Task: find which of 14 crystals that contain antimony has a maximum zone-centre phonon frequency without LO shift of 384.2 cm⁻¹, within 8.0 cm⁻¹. Maximum zone-centre phonon frequency without LO shift calculated one candidate at a time with PET-OMat-S+D3(BJ) in UPET.

From earlier calculations, bulk modulus is already available for each candidate:

```
candidate           bulk modulus (GPa)
Al2Ga5InSb8 (Cm)                    50
Ga2In2Sb3As (Cm)                    48
Sb6Te7Se2 (C2/m)                    33
InAlSb2 (R3m)                       45
Sb3AsTe4Se2 (R3m)                   35
Sb4Te3Se3 (C2/m)                    39
Al4SbAs3 (P-43m)                    67
GaIn2SbAs2 (Cm)                     52
SnSb2Te2Se2 (R3m)                   37
Sb4Te5Se (R-3m)                     36
Au3SbS3 (R3c)                       48
AlIn3Sb3P (R3m)                     49
Al2GaSbP2 (P3m1)                    68
AlGa4In2Sb7 (Imm2)                  48
```

For crystals that contain antimony, earlier results give a trend: where the bulk modulus is higher, the maximum zone-centre phonon frequency without LO shift is mostly higher. The choice of candidates follows this. Began with Sb6Te7Se2, which gives 166.8 cm⁻¹. Below target, so higher bulk modulus next: GaIn2SbAs2, bulk modulus 52 GPa, gives 243.0 cm⁻¹. To bring the result up, Al2GaSbP2 is calculated next, with a higher bulk modulus of 68 GPa. It gives 432.0 cm⁻¹. Linear estimate: bulk modulus about 64 GPa. Closest remaining candidate Al4SbAs3 (67 GPa): 385.9 cm⁻¹. This crystal fits. No further candidates checked.